Among 12 crystals that contain oxygen, a crystal with a volume per atom of 13.452 Å³, within 0.500 Å³, was sought. Candidates were calculated one after another using PBE in the unnamed code.

For each candidate, the mean atomic mass was known beforehand:

```
candidate   structure  mean atomic mass (u)
CuO3       Cu3Au type                    28
Zn3In4O           R3m                    84
BiVO4          I4_1/a                    54
Al2O3           P-3m1                    20
GeSn3O4          I4mm                    62
Cd4O3           P-62m                    71
SnO3            Pm-3n                    42
AlO         CsCl type                    21
ZrPb2O4          Cmce                    81
Zn7O             P3m1                    59
Sn2PbO3          P4mm                    82
Zn5O3            P3m1                    47
```

For crystals that contain oxygen, earlier results indicated that volume per atom mostly rose with mean atomic mass, with a higher mean atomic mass giving a larger volume per atom. Candidates were chosen accordingly.

The first calculation, for ZrPb2O4, gave 16.153 Å³.

Being too high, the value called for a crystal with a lower mean atomic mass. GeSn3O4, at 62 u, was chosen and gave 18.032 Å³.

Against the rule of thumb, the value for GeSn3O4 lay further from the target, so mean atomic mass was not all that counted. More candidates followed. To bring the value down toward the target, Zn5O3 was taken next for its lower mean atomic mass of 47 u. The result was 13.562 Å³.

The tolerance was met with this crystal, and the search ended.